### Tuning the transverse strain of Ga4SbAs2P (Amm2) by strain along [010] under uniaxial stress

We search for the strain along [010] under uniaxial stress at which the transverse strain of Ga4SbAs2P (Amm2) reaches -0.563 % within 0.060 %, computing each run with GFN1-xTB in tblite 0.8.0. We restrict the calculations to the settings -2, -1, +1 and +2 %, since the setup admits no others.

At +1 %, the first calculation yields -0.282 %. The current value is too high. Since a crystal that is stretched in one direction usually shrinks across it, the search moves to +2 %, which gives -0.569 %. This is close enough to the target of -0.563 %, and the protocol ends after two runs.